We searched 14 crystals of three elements for one with a Debye temperature of 336.46 K, within 20.00 K, computing the Debye temperature of each candidate in turn with rev-vdW-DF2 in VASP 6.6.1. The candidates and their known mean atomic mass are as follows.

```
candidate	mean atomic mass (u)
Sn3Te2Se (P-3m1)	115
B3PN2 (Cm)	15
Ta3AlC (Pm-3m)	116
HgGeSe (P3m1)	117
Sn2TeSe (P4/mmm)	111
CoRu2Sn (Heusler)	95
Ge2SeS (R-3m)	64
FeRu2Sn (Heusler)	94
Pb4TeSe3 (Pm-3m)	149
PbTiO3 (P4mm)	61
B3AsN2 (Cm)	23
ScNiSb (half-Heusler)	75
HgPbS2 (R3m)	118
CdFeO2 (P4/mmm)	50
```

In earlier results for crystals of three elements, the Debye temperature was mostly lower where the mean atomic mass was higher. The search uses this as a guide.

For Ge2SeS, the first candidate, the Debye temperature is 362.88 K. The result exceeds the target, so the next choice was ScNiSb, with its higher mean atomic mass of 75 u. It gives 396.98 K. With ScNiSb the value moved the wrong way, so the mean atomic mass is not the only factor at work, and we carried on with the remaining candidates. Since the result is too high, we chose FeRu2Sn, whose mean atomic mass is higher at 94 u, and obtained 398.14 K. Against the rule of thumb, FeRu2Sn took the value further from the target, which shows that the mean atomic mass alone does not decide the outcome. The search went on. Since the result is too high, we chose CoRu2Sn, whose mean atomic mass is higher at 95 u, and obtained 345.17 K. That is close enough to the target, 336.46 K, and the search ends with this crystal after four runs.